To establish the biaxial strain in the (11-20) plane that gives NiPt (P3m1) a strain normal to the plane of -0.558 % (tolerance 0.100 %), a series of PBE calculations was performed with VASP 6.6.1. Runs are available at -1.6, -0.8, +0.8 and +1.6 % and at no other settings.

The first calculation, at -1.6 %, gave 1.531 %. It is known that a crystal that is stretched in a plane usually gets thinner across it. With the current value too high, the search moved to +0.8 %, where the result was -0.613 %. The result is within the tolerance, and no further runs were needed. In total the search took two runs. An interpolation between the runs indicates that -0.558 % itself would be obtained at roughly +0.738 %.